The task is to find, among 11 crystals that contain antimony, one with a mean nearest-neighbour distance of 3.0443 Å within 0.0200 Å. Each candidate is calculated in turn with PET-OMat-S in UPET 0.3.1.

The mean atomic mass of each candidate is already known:

| candidate | structure | mean atomic mass (u) |
|---|---|---|
| Sc2NbVAl4Sb4 | C222 | 69 |
| CeAuSb2 | P4/nmm | 145 |
| Sr4Sn2BiSbP4 | I4mm | 87 |
| AlBSb2 | P3m1 | 70 |
| GaBSbAs | Pmm2 | 69 |
| InAu2Sb3 | P3m1 | 146 |
| Al4Sb3As | P-43m | 69 |
| Al2Ga3Sb4P | Cm | 78 |
| AlGa2Sb3 | P3m1 | 89 |
| Sb4N5 | I4/m | 62 |
| GaNi2Sb | Pmn2_1 | 77 |

Among crystals that contain antimony, a higher mean atomic mass has mostly gone with a larger mean nearest-neighbour distance in earlier results, so the search uses this as a guide.

Candidate one, Al4Sb3As, has a mean nearest-neighbour distance of 2.5932 Å. Below the target: a higher mean atomic mass is needed, and CeAuSb2, at 145 u, gives 3.0556 Å. This is the crystal that was looked for, so the search ends here.